Tuning the lattice parameter c of InAlN2 (P3m1) by share of Al replaced by B

Calculations with PBE in VASP were used to determine at which share of Al replaced by B the lattice parameter c of InAlN2 (P3m1) came to 5.2993 Å, within 0.0100 Å. The calculations were restricted to the settings 0, 33.3, 66.7 and 100 %, and no other values were accessible.

The first run, at 33.3 %, gave 5.3892 Å.

Too high a value had been obtained, and with only one run the direction was unclear. At 66.7 %, the second run gave 5.3054 Å. That value was close enough to 5.2993 Å, and no further runs were made. In total the search took two runs.